## Strain along [0001] under uniaxial stress required for a target Drude plasma energy in Be (hcp)

Target: a Drude plasma energy of 5.254 eV for Be (hcp), within 0.040 eV. Parameter: strain along [0001] under uniaxial stress. Method: PBEsol in the unnamed plane-wave code. Settings other than -2.4, -1.2, 0, +1.2 and +2.4 % cannot be run.

Run 1 at 0 % gives 5.652 eV. Too high. With a single point the direction is undetermined, so +2.4 % is tried next and gives 5.269 eV. The deviation from the target is within the tolerance, which ends the search.